## Search over biaxial strain in the (10-10) plane for a target density of LiNbO3 (R-3)

Which biaxial strain in the (10-10) plane gives LiNbO3 (R-3) a density of 4.532 g/cm³, within 0.010 g/cm³? Runs with PBEsol in VASP settle it. Only -1.2, 0, +1.2 and +2.4 % are available as settings for the runs.

Starting point: 0 %, giving 4.456 g/cm³. The value so far is too low. Since stretching a crystal usually lowers its density, the next setting is -1.2 %, which gives 4.530 g/cm³. The result is close enough to 4.532 g/cm³, and the search ends here.